## Selecting from films with (11-20) faces that contain oxygen by ionisation energy

The task is to find, among 11 films with (11-20) faces that contain oxygen, a crystal with an ionisation energy of 7.11 eV, within 0.10 eV. The ionisation energy is computed for one candidate after another, using PBEsol in Quantum ESPRESSO 7.5.

The table lists the mean nearest-neighbour distance of each candidate. These values come from earlier calculations.

| candidate | crystal structure | film | mean nearest-neighbour distance (Å) |
|---|---|---|---|
| Y6Sc3Al3Se4O14(11-20) | – | 8 Å, Se at the surface | 2.046 |
| LiTaO3(11-20) | R3c | 7.7 Å | 1.895 |
| MgSnO3(11-20) | R-3 | 7.9 Å | 2.007 |
| Mg2ZnCdO4(11-20) | R-3m | 7.7 Å | 2.072 |
| CaSb2O6(11-20) | P-31m | 7.9 Å | 1.995 |
| Sc2CO(11-20) | P-6m2 | 7.5 Å | 2.103 |
| LaYO3(11-20) | P-3m1 | 5.7 Å | 2.225 |
| LaOF(11-20) | R-3m | 6.0 Å | 2.381 |
| La3YO6(11-20) | P3m1 | 3.8 Å | 2.196 |
| CdAs2O6(11-20) | P-31m | 7.3 Å | 1.844 |
| AlInCu2O4(11-20) | P-3m1 | 7.7 Å | 1.871 |

Among films with (11-20) faces that contain oxygen, a larger mean nearest-neighbour distance mostly goes with a lower ionisation energy. This is known from earlier results. It helps us choose the next candidate.

The first candidate is LaYO3(11-20). Its ionisation energy comes out as 3.87 eV.

That value is too low. A smaller mean nearest-neighbour distance should help, so we try LiTaO3(11-20) (1.895 Å). The result is 7.02 eV.

The result agrees with the target 7.11 eV within the tolerance. The search ends with this crystal after two runs.